### Finding the strain along [010] under uniaxial stress that gives GeSnO4 (Cmmm) the wanted maximum zone-centre phonon frequency without LO shift

In this exercise, the strain along [010] under uniaxial stress is varied until the maximum zone-centre phonon frequency without LO shift of GeSnO4 (Cmmm) lies within 2 cm⁻¹ of 754 cm⁻¹. The maximum zone-centre phonon frequency without LO shift is calculated with PET-OMat-S in UPET 0.3.1. Runs can only be set up at the following settings: -1.2, 0, +1.2 and +2.4 %.

Starting at +1.2 %, the result is 724 cm⁻¹. At this point the result is too low, but one run cannot show the direction. A second run at 0 % yields 739 cm⁻¹.

A straight line through the last two runs reaches the target at about -1.2 %. The nearest available setting is -1.2 %, which gives 754 cm⁻¹. Since this is within the tolerance, no further runs are needed. In total the search took three runs.